# The bulk modulus of Al2AsP (P-4m2) as a function of biaxial strain in the (001) plane, and where it hits the target

This search concerns Al2AsP (P-4m2): which biaxial strain in the (001) plane gives a bulk modulus of 73.4 GPa, within 0.5 GPa? Each run is a PBEsol calculation in Quantum ESPRESSO. The settings available for the runs are -1, 0, +1 and +2 %, and no others.

At 0 %, the first result is 79.4 GPa.

That is too high. One run does not show which way to go, so a second run follows at -1 %. It gives 82.8 GPa.

From the last two runs, a linear estimate points to +1.8 %. Rounding to the nearest available setting, we run at +2 % and obtain 73.1 GPa.

The value lies within the tolerance of the target, so no further runs are needed.